Target: an elastic constant C12 of 32 GPa, within 5 GPa. Candidates: 11 crystals that contain hafnium. Method: MACE-MPA-0+D3(BJ) in MACE 0.3.16, one calculation per candidate.

Earlier calculations already give the volume per atom of each candidate:

| candidate | structure | volume per atom (Å³) |
|---|---|---|
| HfZnAl2O6 | P-3m1 | 11.22 |
| ZrHfGe2O8 | I-4 | 10.55 |
| Hf2TiNbO8 | I-42m | 10.68 |
| Sr2HfPbO6 | Fm-3m | 14.62 |
| ZrHf3O8 | R-3m | 10.85 |
| HfSeS | P3m1 | 22.74 |
| Hf2TiSe3S3 | P3m1 | 21.77 |
| Zr2HfSiO8 | I-4 | 10.85 |
| Hf2AlPt2Sb | I-42d | 20.30 |
| HfZnO3 | R3c | 11.71 |
| Hf3PtSe5S3 | P3m1 | 22.47 |

The choice is guided by a trend seen earlier for crystals that contain hafnium: those with a larger volume per atom tend to have a lower elastic constant C12.

1. We start with HfZnAl2O6. Its elastic constant C12 comes out at 122 GPa.
2. Too high, so the next pick has a larger volume per atom. That is Hf2AlPt2Sb, at 20.30 Å³, and it comes out at 131 GPa.
3. Here the rule of thumb fails: Hf2AlPt2Sb lands further from the target. Volume per atom is clearly only part of the picture. The search continues. With the result too high, HfSeS came next because of its larger volume per atom (22.74 Å³). It gave 23 GPa.
4. A linear estimate from the last two results points to a volume per atom of about 22.54 Å³. The closest remaining candidate is Hf3PtSe5S3 (22.47 Å³), which gives 32 GPa.

That is a match, which ends the search after four runs.